We seek, among 11 crystals of three elements, a crystal whose maximum zone-centre phonon frequency without LO shift is 476.7 cm⁻¹, to within 40.0 cm⁻¹. Candidates are calculated one after another with LDA in VASP 6.6.1. The candidates and their known mean atomic masses appear in the table.

| candidate | mean atomic mass (u) |
|---|---|
| AlB2N3 (P6_3mc) | 15 |
| MgCdTe2 (P4/mmm) | 98 |
| CsSnF3 (cubic perovskite) | 62 |
| In2SeS (R3m) | 85 |
| LaYO3 (P3m1) | 55 |
| TiTaSi2 (Pmmm) | 71 |
| NiPdSi2 (P4mm) | 55 |
| AlBN2 (P-6m2) | 16 |
| ScAlO3 (R-3c) | 24 |
| In2SbN (P-4m2) | 91 |
| Cd2AsBr (R3m) | 95 |

Among crystals of three elements, a higher mean atomic mass has in earlier results mostly gone together with a lower maximum zone-centre phonon frequency without LO shift. The search draws on this tendency.

The first candidate is TiTaSi2. Its maximum zone-centre phonon frequency without LO shift comes out as 403.6 cm⁻¹. The value lies below the target. A lower mean atomic mass is called for, and CsSnF3, at 62 u, gives 136.0 cm⁻¹. For CsSnF3, the value moved the wrong way. So the mean atomic mass does not decide the matter alone. The search proceeds. Since the value is too low, the next candidate should have a lower mean atomic mass. For ScAlO3 (24 u), the result is 776.9 cm⁻¹. This is too high, so a crystal with a higher mean atomic mass comes next. It is LaYO3, with a mean atomic mass of 55 u, and it gives 504.0 cm⁻¹. The result falls within the tolerance around the target. This crystal is therefore the one looked for, found after four runs.